The question is which of 8 crystals of space group P3m1 has a Young's modulus of 116 GPa, within 9 GPa. The Young's modulus is calculated with PET-OMat-S in UPET, one candidate at a time. Earlier calculations give the volume per atom for each candidate, as shown below.

| candidate | volume per atom (Å³) |
|---|---|
| NiPd2WSi2 | 13.71 |
| In8P3N5 | 19.56 |
| CoRh | 12.71 |
| Hg8Se3S5 | 28.40 |
| Cr2W2PN3 | 10.26 |
| Co2NiMo2Si4 | 13.87 |
| VMnSbAs | 18.10 |
| Al2GaP3 | 20.88 |

The choice was guided by earlier results for crystals of space group P3m1, in which a larger volume per atom usually accompanied a lower Young's modulus.

The initial candidate, Hg8Se3S5, has a calculated Young's modulus of 42 GPa.

Since the value falls short of the target, the next candidate is Al2GaP3, whose volume per atom is smaller at 20.88 Å³. Its result is 121 GPa.

This crystal is therefore the one that was sought, and the search ended there.